Which of 12 crystals that contain niobium has a formation energy of -2.5369 eV/atom, within 0.1000 eV/atom? We calculate the formation energy with SevenNet-0 in SevenNet 0.13.0, one candidate at a time. We already know the mean atomic mass of all candidates, as the following table shows.

```
candidate,structure,mean atomic mass (u)
TaNbN,P3m1,96.0
K3Nb2SbO9,P4/mmm,37.9
YNbO4,P-1,41.0
TaNbO4,Pmmm,56.3
BaSrNb6O12,R3m,48.7
Ba3Zr2NbO9,P4/mmm,55.4
Nb2Al,P6_3/mmc,70.9
K2LaScNb4O12,I4/mmm,41.3
LuScTaNbO8,P2,51.8
Nb4CrN5,I4/mmm,49.4
TiNbCo6,P4/mmm,61.8
Nb4As3P,P1,78.4
```

Earlier results show that, for crystals that contain niobium, the formation energy is mostly higher where the mean atomic mass is higher. This is the rule we use to pick candidates.

First up is YNbO4. Its formation energy is -3.0904 eV/atom. The result is below the target. We therefore move to a higher mean atomic mass and try Nb4CrN5 (49.4 u), which gives -0.8882 eV/atom. A straight line through the last two results puts the target at a mean atomic mass of about 43.1 u. Of the candidates left, K2LaScNb4O12 comes nearest (41.3 u), and it gives -2.5739 eV/atom. With that, this crystal meets the target of -2.5369 eV/atom, and no further candidates need checking.